Calculations with r2SCAN+D4 in VASP serve to locate the biaxial strain in the (11-20) plane at which AlSb (wurtzite) reaches a density of 4.278 g/cm³, within 0.006 g/cm³. Runs are possible at -1, -0.5, 0, +0.5 and +1 % only, so the answer has to be one of these settings.

Starting at 0 %, the calculation gives 4.223 g/cm³. The value so far is too low. Since stretching a crystal usually lowers its density, the next setting is −1 %, which gives 4.281 g/cm³. Here the target of 4.278 g/cm³ is met within the tolerance, after two runs in total. By interpolating between the runs, the setting that gives exactly 4.278 g/cm³ comes to about −0.948 %.